**AlAgS2 (P3m1): locating a target maximum zone-centre phonon frequency without LO shift as a function of biaxial strain in the (0001) plane**

The biaxial strain in the (0001) plane required for the maximum zone-centre phonon frequency without LO shift of AlAgS2 (P3m1) to reach 429 cm⁻¹, within a tolerance of 3 cm⁻¹, is located by a series of PBEsol runs in the unnamed code. Runs could be performed at -3, -1.5, 0, +1.5 and +3 % only.

An initial run at 0 % yields 445 cm⁻¹. Being too high, this value is followed by a second run at +3 %, which is needed to determine the direction of change and gives 418 cm⁻¹.

The target is estimated at roughly +1.8 % by a straight line through the last two points. The calculation is performed at the nearest available setting, +1.5 %, giving 431 cm⁻¹. The tolerance is therefore satisfied, and the search was completed after three runs.

The runs are summarized below in chronological order.

```
strain (%)  max. phonon at Γ, no LO shift (cm⁻¹)
0                                            445
3                                            418
1.5                                          431
```